## Mean nearest-neighbour distance of Al4AuPd (R-3m) as a function of pressure

The pressure at which the mean nearest-neighbour distance of Al4AuPd (R-3m) equals 2.57 Å, to within 0.01 Å, is found by calculations in VASP with PBE. Only the following settings are available for calculation: 0, 2.5, 5, 7.5 and 10 GPa.

The search begins at 7.5 GPa, where the value is 2.52 Å. The last result is too low, and pressure usually brings the atoms closer together. Accordingly, 2.5 GPa is tried next. It yields 2.55 Å. A line through the last two points meets the target at about −0.8 GPa. The run at 0 GPa, the nearest setting, yields 2.57 Å. This meets the target 2.57 Å within the tolerance. The search ends, having taken three runs.